### Matching a wanted band gap within crystals that contain gallium: a computational search

Which of 13 crystals that contain gallium has a band gap of 0.865 eV, within 0.100 eV? We calculate the band gap one candidate at a time with LDA in GPAW. The crystal structures were relaxed beforehand with PBEsol. The candidates and their known mean atomic mass are as follows.

```
candidate     structure  mean atomic mass (u)
Ga4SbP3              Cm                  61.7
AlGaSe3            R-3c                  66.7
Ga3InAsP3            Cm                  61.5
GaIn2As2N          Imm2                  77.2
Ga3SbP2            P3m1                  65.5
Ga2In3As5          Imm2                  85.9
AlGa6InAs2P6         P1                  56.0
NaLi3Ga4S8          P-4                  36.2
Ga4SbAs2P            Pm                  72.7
GaInB2N4             Cm                  32.8
GaNO4               I-4                  24.6
GaAlN2             Ima2                  31.2
AlGaIn2N4          P3m1                  47.8
```

For crystals that contain gallium, earlier results suggest that the band gap is mostly smaller where the mean atomic mass is higher, and the search follows this trend. Our first calculation, for Ga2In3As5, yields 0.000 eV. The value is too low, and Ga4SbAs2P, having a lower mean atomic mass of 72.7 u, is therefore examined. It gives 0.000 eV. The result is below the target. Next is Ga3InAsP3, with a lower mean atomic mass of 61.5 u, giving 0.837 eV. That matches the target of 0.865 eV, so this is the crystal sought.